The biaxial strain in the (11-20) plane required for a target strain normal to the plane in ScTaC2 (P6_3/mmc)

A series of PET-OMat-S calculations with UPET 0.3.1 was used to identify the biaxial strain in the (11-20) plane at which the strain normal to the plane of ScTaC2 (P6_3/mmc) comes to 0.65 %, within 0.07 %. Calculations are available only at the following settings: -1, -0.5, +0.5 and +1 %.

An initial calculation at -0.5 % yields 0.32 %. Because a crystal that is stretched in a plane usually gets thinner across it, a value that is too low indicates on which side the target lies. The next run was therefore made at -1 % and yielded 0.67 %. This lies within the tolerance of the target value, and the search therefore stops here. The exact target of 0.65 % corresponds, by interpolation between the runs, to about -0.971 %.